We want the shear strain between [100] and [001] at which NbSi2 (I4/mmm) has a mean nearest-neighbour distance of 2.589 Å, to within 0.005 Å. The runs below use CHGNet 0.3.0 in the chgnet package. Only the settings 0, +2.25, +4.5 and +6.75 % can be used here, so any value in between has to be judged from these runs.

At 0 %, the result is 2.666 Å.

Starting from an extreme setting, the first result was too high. Settings on that side are exhausted by definition, so we move inward to +4.5 %. The result there is 2.574 Å.

The target is bracketed by 0 % and +4.5 %. A run at +2.25 %, in between, gives 2.590 Å.

That result is close enough to the target, and the search ends.

By interpolation between the runs, the value would hit 2.589 Å exactly at roughly +2.39 %.